Finding the biaxial strain in the (111) plane that gives BaSnO3 (cubic perovskite) a chosen minimum direct gap

The minimum direct gap of BaSnO3 (cubic perovskite) is to reach 1.209 eV within 0.030 eV. The biaxial strain in the (111) plane needed is found by calculations with PW91 in SIESTA 5.4.2. Structures were relaxed beforehand with PBEsol. Runs are possible only at -2, -1, 0, +1 and +2 %.

First run at 0 % gives 1.087 eV. The value is too low, and the direction is not yet known. A second run at −2 % gives 1.314 eV. A straight line through the last two results points to about −1.1 %. The nearest setting, −1 %, gives 1.210 eV. The search is complete after three runs, as this result lies within tolerance.

Each run above, listed in sequence:

| strain (%) | minimum direct gap (eV) |
|---|---|
| 0 | 1.087 |
| −2 | 1.314 |
| −1 | 1.210 |